In-plane stress of In2AsN (P3m1) as a function of biaxial strain in the (0001) plane

The question is this. At what biaxial strain in the (0001) plane does the in-plane stress of In2AsN (P3m1) reach -0.94 GPa, within 0.10 GPa? We answer it with PBEsol calculations in Quantum ESPRESSO. The available settings are -1, -0.5, +0.5 and +1 %. No others can be run.

The first run is at -1 %. It gives -1.35 GPa. The result so far is too low. Physics gives a guide here: more stretching needs more tensile stress. Following it, we choose -0.5 % and obtain -0.67 GPa. No setting meets the target. The settings -1 % and -0.5 % are neighbours, and -0.94 GPa falls between their results. Both miss the tolerance. The nearer is -0.5 %, with -0.67 GPa. Linear interpolation puts the target at roughly -0.70 %.